# Screening crystals of four elements by longitudinal speed of sound

A longitudinal speed of sound of 3.4 km/s, within 0.2 km/s, is wanted from one of 12 crystals of four elements. Calculations with PET-MAD-S 1.6 in UPET test the candidates one after another.

Earlier calculations give the mean nearest-neighbour distance of each candidate:

| candidate | mean nearest-neighbour distance (Å) |
|---|---|
| AlB4As2P3 (R3m) | 2.0343 |
| TiRe3Te4S4 (R3m) | 2.4826 |
| ZrHf2Ti2N5 (I4/mmm) | 2.1876 |
| In2Ag2Te3S (C2) | 2.6300 |
| AlGa2SbAs2 (I-4m2) | 2.5042 |
| Ga5Sb2As2P (Imm2) | 2.4598 |
| Al3B2As3P2 (Imm2) | 2.2310 |
| Hf3Ti2NbC6 (C2/m) | 2.2359 |
| Al5Ga3As4P4 (Cm) | 2.3655 |
| In3SbAsP (Cm) | 2.6200 |
| Al5GaAs3P3 (Cm) | 2.3949 |
| MgHgTeSe (Pmm2) | 2.6781 |

Among crystals of four elements, those with a larger mean nearest-neighbour distance mostly have a lower longitudinal speed of sound, according to earlier results. The search follows this.

1. Al5Ga3As4P4 is tried first. Its longitudinal speed of sound is 5.9 km/s.
2. The result exceeds the target, so a larger mean nearest-neighbour distance is needed. In2Ag2Te3S has 2.6300 Å and gives 3.2 km/s.

That matches the target of 3.4 km/s. The search ends here.